# Which biaxial strain in the (001) plane gives TiN (rock salt) the wanted Fermi velocity

I looked for the biaxial strain in the (001) plane that gives TiN (rock salt) a Fermi velocity of 7.122 ×10⁵ m/s, allowing 0.010 ×10⁵ m/s either way. The calculations use r2SCAN+rVV10 in the unnamed code. The available runs cover -0.75, 0, +0.75 and +1.5 % and nothing in between.

At 0 % the result is 7.339 ×10⁵ m/s.

Since the result is too high and one point gives no direction, I add a run at +1.5 %. It gives 7.126 ×10⁵ m/s. That is within the tolerance, so I ended the search here after two runs.